Among 11 crystals of space group R-3m that contain molybdenum, we look for one whose elastic constant C33 equals 286.91 GPa to within 10.00 GPa. The elastic constant C33 is calculated with PET-OMat-S in UPET, one candidate after another.

The table below gives the volume per atom of every candidate, taken from earlier calculations.

| candidate | volume per atom (Å³) |
|---|---|
| TaNbW2Mo4 | 16.386 |
| Nb2Mo3 | 16.699 |
| Ti3Mo2N5 | 9.783 |
| Zr2Nb2MoC5 | 11.819 |
| MoSn3S8 | 24.334 |
| NiMoGe4 | 16.794 |
| Zr3Mo2N5 | 11.277 |
| TiMoSi2 | 15.993 |
| VMoN2 | 9.482 |
| Hf3Mo2N5 | 11.082 |
| CrMoC2 | 9.506 |

Within crystals of space group R-3m that contain molybdenum, earlier results show that a lower elastic constant C33 is mostly found together with a larger volume per atom, and we let this guide the choice. For the first candidate, TaNbW2Mo4, the elastic constant C33 comes to 369.14 GPa. This is too high, so a crystal with a larger volume per atom is chosen next: NiMoGe4, with a volume per atom of 16.794 Å³. It gives 182.58 GPa. To raise the result, a candidate with a smaller volume per atom is selected: Nb2Mo3 (16.699 Å³), giving 289.12 GPa. With this result inside the tolerance, we have found the crystal we were looking for.